The ionisation energy of films with (11-20) faces compared with a target value

The task is to find, among 11 films with (11-20) faces, one with an ionisation energy of 5.33 eV, to within 0.06 eV. Each candidate is calculated separately with r2SCAN in the unnamed plane-wave code. The crystal structures were relaxed beforehand with PBEsol, a different method from the one used for the values here. Earlier calculations give the band gap for every candidate, as listed below.

| candidate | crystal structure | film | band gap (eV) |
|---|---|---|---|
| ScZnAlO4(11-20) | R3m | 4.8 Å | 3.4 |
| LaLuY2O6(11-20) | P3m1 | 3.7 Å | 3.3 |
| In4As2PN(11-20) | R3m | 8.1 Å | 0.9 |
| GaInSb2(11-20) | P3m1 | 6.7 Å | 0.7 |
| Zn2CdHgS4(11-20) | P3m1 | 5.9 Å | 2.4 |
| Pb3TeSeS(11-20) | P3m1 | 8.7 Å | 1.4 |
| In5As3N2(11-20) | R3m | 7.9 Å | 0.6 |
| Zn2Cd2TeS3(11-20) | P3m1 | 10.1 Å | 1.6 |
| ZnS(11-20) | R3m | 3.8 Å | 3.5 |
| ZnHgTeSe(11-20) | R3m | 8.6 Å | 1.3 |
| MgGaInO4(11-20) | R3m | 6.7 Å | 2.4 |

Earlier data on films with (11-20) faces show a tendency that helps here. Those with a larger band gap mostly also have a higher ionisation energy, and the next candidate is chosen accordingly.

The search starts with Zn2CdHgS4(11-20), which gives 6.22 eV.

Since the result lies above the target, we turn to a crystal with a smaller band gap. This is GaInSb2(11-20), at 0.7 eV, and it gives 5.09 eV.

A straight line through the last two results puts the target at a band gap of about 1.1 eV. Of the candidates left, ZnHgTeSe(11-20) comes nearest (1.3 eV), and it gives 5.51 eV.

Joining the last two results by a straight line, the target falls at a band gap of roughly 1.0 eV. Among those left, In4As2PN(11-20) with 0.9 eV is nearest, and its result is 5.33 eV.

The search ends with this crystal, after four runs.